Suppose we need the minimum direct gap of AlGa2InO6 (P-3m1) to be 3.59 eV, to within 0.01 eV. At which biaxial strain in the (10-10) plane does that happen? Calculations with HSE06@PBE in GPAW can tell us. The structures used here were relaxed beforehand with a different method, PBE. You cannot pick any value you like here. Runs are possible at -1.5, -0.75, 0, +0.75 and +1.5 %, and at no other settings.

Our first try is at +0.75 %, and it gives 3.51 eV.

The value is too low. To learn which way to move, we need a second point, so we run at +1.5 % and get 3.44 eV.

From the last two runs, a linear estimate puts the target at roughly -0.11 %. We take 0 %, the nearest available setting, and obtain 3.57 eV.

Right direction, not far enough. So the next setting is -1.5 %, and the result is 3.69 eV.

Because the target sits between the values at -1.5 % and 0 %, the next setting is -0.75 %, which yields 3.63 eV.

At the end we have to accept that no setting fits. The target, 3.59 eV, falls between the results for the neighbouring settings -0.75 % and 0 %, and neither is within the tolerance. Closest is 0 %, at 3.57 eV. If we join the two results with a straight line, it crosses the target at about -0.25 %.